Goal: a band gap of 3.8 eV, with a tolerance of 0.5 eV. Candidates: 14 crystals of two elements. Method: G0W0@PBEsol in VASP 6.6.1, one crystal per run. These calculations used structures already relaxed with r2SCAN. Each candidate comes with a known mean atomic mass, as follows:

```
candidate,structure,mean atomic mass (u)
TiO2,I4_1/amd,27
AgP2,P2_1/c,57
Sr2Si,antifluorite,68
ZrS2,P4_2/nmc,52
NaBr,rock salt,51
CuPt,CsCl type,129
Si5Ge,Imm2,36
GaAs,zinc blende,72
Li2O,antifluorite,10
MgF2,P4_2/mnm,21
MgF2,rutile,21
GeC,zinc blende,42
NbC,WC type,52
PtP2,Pa-3,86
```

Among crystals of two elements, those with a higher mean atomic mass mostly have a smaller band gap, according to earlier results. The choice follows that.

Starting with MgF2 (P4_2/mnm) gives 11.4 eV. Too high. A crystal with a higher mean atomic mass comes next: PtP2, at 86 u. It gives 1.7 eV. A straight line through the last two results puts the target at a mean atomic mass of about 72 u. Closest among those left is GaAs (72 u), which gives 1.3 eV. The rule of thumb fails for GaAs, whose result drifted from the target. More than mean atomic mass is at work. To bring the value up, the next candidate has a lower mean atomic mass: NbC (52 u). It returns 0.0 eV. The result for NbC moved away from the target, against the rule of thumb. Mean atomic mass is not all that counts. To bring the value up, the next candidate has a lower mean atomic mass: TiO2 (27 u). It returns 3.7 eV. That matches 3.8 eV within the tolerance, so this is the crystal.